The task is to find, among 16 films with (001) faces, a crystal whose ionisation energy is 6.114 eV, allowing a deviation of 0.200 eV. We calculate the candidates one after another with PBEsol in the unnamed plane-wave code. Before we begin, it is helpful to see the mean nearest-neighbour distance of each candidate. The values in the table come from earlier calculations.

| candidate | crystal structure | film | mean nearest-neighbour distance (Å) |
|---|---|---|---|
| Ti2SO3(001) | – | 9 Å, S at the surface | 1.895 |
| Ca2VN3(001) | C2/c | 5.7 Å | 1.945 |
| YSc2N3(001) | Immm | 9.8 Å | 2.150 |
| Ag2SeO4(001) | Fddd | 6.3 Å | 1.856 |
| HfTiO4(001) | P2/c | 7.6 Å | 1.933 |
| Cs2O(001) | Pnnm | 4.2 Å | 2.730 |
| NaSb(001) | P2_1/c | 5.5 Å | 3.008 |
| Al2Ga2SiO8(001) | C2/m | 7.5 Å | 1.795 |
| ZrSiO4(001) | I4_1/a | 5.2 Å | 1.731 |
| Ga2O3(001) | C2/m | 16.9 Å | 1.853 |
| GdNbO4(001) | I4_1/a | 8.3 Å | 1.932 |
| ZnSb(001) | Pbca | 8.1 Å | 2.582 |
| ZnMoO4(001) | P2/c | 9.7 Å | 1.812 |
| GdGaO3(001) | C2/m | 17.3 Å | 1.951 |
| AlN(001) | rock salt | 4.0 Å | 2.025 |
| LiNbO3(001) | C2/c | 19.6 Å | 1.900 |

Within films with (001) faces, earlier results show that the ionisation energy is mostly lower when the mean nearest-neighbour distance is larger. This observation guides the choice that follows.

To begin with, we calculate GdGaO3(001) and find an ionisation energy of 5.336 eV. We are below the target, so we look for a smaller mean nearest-neighbour distance. The choice falls on Al2Ga2SiO8(001), with 1.795 Å, which gives 6.632 eV. From a straight line through the last two results we estimate a mean nearest-neighbour distance of about 1.857 Å. The best match among the remaining crystals is Ag2SeO4(001) (1.856 Å), for which we find 6.664 eV. The value for Ag2SeO4(001) lies further from the target than before, so the mean nearest-neighbour distance cannot be the only consideration. We nevertheless continue with the search. Since the value is too high, the next candidate should have a larger mean nearest-neighbour distance. We take Ca2VN3(001) (1.945 Å) and find 4.328 eV. If we draw a straight line through the last two results, we expect the target near a mean nearest-neighbour distance of 1.877 Å. The closest remaining crystal is Ti2SO3(001) (1.895 Å), which yields 7.176 eV. The result lies above the target. We therefore turn to HfTiO4(001), which has a larger mean nearest-neighbour distance of 1.933 Å, and obtain 6.105 eV. With this result we have found the crystal we were looking for, and no further candidates need to be examined.